At which biaxial strain in the (001) plane does the density of SiGeSn2 (Pmm2) reach 5.18 g/cm³, within 0.01 g/cm³? Calculations with PBEsol in GPAW answer this. Calculations can be done at -1.5, 0, +1.5 and +3 % and at no other setting.

The search begins at 0 %, with a result of 5.09 g/cm³. It is known that stretching a crystal usually lowers its density. With the current value too low, the search continues at −1.5 %, which yields 5.18 g/cm³. The result lies close enough to 5.18 g/cm³, so the search stops after two runs.